The target is a mean nearest-neighbour distance of 2.4380 Å for WMo3TeS7 (P3m1), within 0.0010 Å. To find the biaxial strain in the (0001) plane that gives it, runs with PBE+D3(BJ) in VASP were made. Calculations can only be run at -2, -1, 0, +1 and +2 %.

The search begins at -1 %, which gives 2.4240 Å. Because stretching a crystal usually moves its atoms apart, a value that is too low calls for a move toward +1 %. The run there gives 2.4373 Å. The target of 2.4380 Å is met within the tolerance, and no further runs are needed.